Candidates: 10 crystals of three elements. Target: a minimum direct gap of 1.88 eV, within 0.10 eV. Method AM05+U, code VASP, one candidate per run. Before these calculations, all structures were relaxed with r2SCAN. The following table gives the known mean atomic mass of every candidate.

| candidate | structure | mean atomic mass (u) |
|---|---|---|
| Si2SnO6 | C222 | 30.10 |
| TiSnO3 | P2_1/m | 42.91 |
| Zn2CdS3 | I-4m2 | 56.56 |
| Si2GeO6 | C222 | 24.98 |
| Si2CO6 | C222 | 18.24 |
| BaTiO3 | Amm2 | 46.64 |
| HfSi2O6 | C222 | 36.74 |
| PbTiO3 | P2_1/m | 60.61 |
| ScCuS2 | I-42d | 43.16 |
| TiSi2O6 | C222 | 22.23 |

Earlier results for crystals of three elements show that those with a higher mean atomic mass mostly have a smaller minimum direct gap. This guides the choice.

1. Run 1 is Si2SnO6. Its minimum direct gap is 3.45 eV.
2. To bring the value down, ScCuS2 is taken next, with a higher mean atomic mass of 43.16 u. It gives 1.95 eV.

This crystal meets the criterion, so no further candidates are checked.